Searching among crystals that contain cobalt for a wanted longitudinal speed of sound

This section searches 11 crystals that contain cobalt for one with a longitudinal speed of sound of 5.43 km/s. A deviation of 0.09 km/s is allowed. Each candidate is calculated separately with PET-OMat-S in UPET 0.3.1. The mean atomic mass does not need to be calculated. The table lists it for every candidate.

| candidate | mean atomic mass (u) |
|---|---|
| NaCoF4 (Cmmm) | 26.32 |
| Ga4Co6Ge3Sn (C2) | 69.22 |
| CoNiPCl (P3m1) | 46.01 |
| Co3AuSn4 (C2/m) | 106.08 |
| Al8CoNiPt2Ru4 (I4/mmm) | 70.50 |
| CoH (rock salt) | 29.97 |
| CoNi2Pt (R3m) | 92.85 |
| Al2Co (antifluorite) | 37.63 |
| MnCo2Ni4Pt (Pmm2) | 75.33 |
| Co3W3Si2GeSn (Pm) | 97.58 |
| Al3CoNiCu (P4mm) | 43.69 |

We use a trend to guide the search. For crystals that contain cobalt, earlier results link a higher mean atomic mass to a lower longitudinal speed of sound in most cases. First, Co3W3Si2GeSn is calculated. The result is 4.80 km/s. This result is too low. So the next candidate should have a lower mean atomic mass. I chose MnCo2Ni4Pt, with a mean atomic mass of 75.33 u. It gives 5.15 km/s. Since the value is too low, the search moves to a lower mean atomic mass. The next candidate is Al8CoNiPt2Ru4, with 70.50 u. It gives 5.97 km/s. After three runs, no matching crystal was found. The search rule and the earlier results set the expected mean atomic mass between 70.50 u and 75.33 u. However, no untried candidate has a mean atomic mass in this interval. The nearest result belongs to MnCo2Ni4Pt, with a value of 5.15 km/s.